The question here is at which biaxial strain in the (001) plane the strain normal to the plane of MgZn2O3 (I-4m2) reaches -4.25 %, within 0.40 %. We answer it with rigid-ion Morse calculations in LAMMPS 22 Jul 2025. The available settings are limited to -2.4, -1.2, +1.2 and +2.4 %.

At -1.2 %, the first calculation yields 1.93 %.

Our current value is too high, and a crystal that is stretched in a plane usually gets thinner across it. The search therefore moves to +1.2 %, which gives -2.05 %.

The last two runs, joined by a straight line, put the target at roughly +2.5 %. At +2.4 %, the closest setting to that, the result is -4.23 %.

This lies within the tolerance around the target of -4.25 %, and the search stops after three runs.